### Finding the biaxial strain in the (001) plane that gives MnCoNiPt (Pmmm) a chosen density

Below, the biaxial strain in the (001) plane is varied for MnCoNiPt (Pmmm) until its density lies within 0.030 g/cm³ of 11.852 g/cm³. The calculations were done in VASP with PBE. Calculations are available only at the following settings: 0, +1.5, +3 and +4.5 %.

The first run, at 0 %, gives 12.039 g/cm³.
Given that the value is too high and that stretching a crystal usually lowers its density, the appropriate next setting is +1.5 %. It yields 11.850 g/cm³.
With this result the target of 11.852 g/cm³ is met, and the search ends.